**Control of the mean nearest-neighbour distance of InAs (zinc blende) by the share of As replaced by Bi**

Which share of As replaced by Bi gives InAs (zinc blende) a mean nearest-neighbour distance of 2.7409 Å, within 0.0100 Å? Runs with SevenNet-0 in SevenNet settle the question. Calculations are available only at the following settings: 0, 25, 50, 75 and 100 %.

A first run is made at 0 %. It gives 2.6807 Å.

Because the first setting lay at the limit of the range and the value came out too low, only one side is left to search. The run at 25 % gives 2.7355 Å. This is within the tolerance, which ends the search after two runs.